Question: which pressure gives Re3B (Cmcm) a lattice parameter a of 2.8941 Å, to within 0.0010 Å? Runs with the unnamed plane-wave code at the r2SCAN level settle it. Runs are available only at 0, 3, 6 and 9 GPa.

First result: 2.8804 Å, at 6 GPa. 0 GPa is run next, because the value is too low and pressure usually shortens the lattice parameters. It gives 2.8945 Å. That matches 2.8941 Å within tolerance, so the search stops here, after two runs. An interpolated setting of about 0.17 GPa would give exactly 2.8941 Å.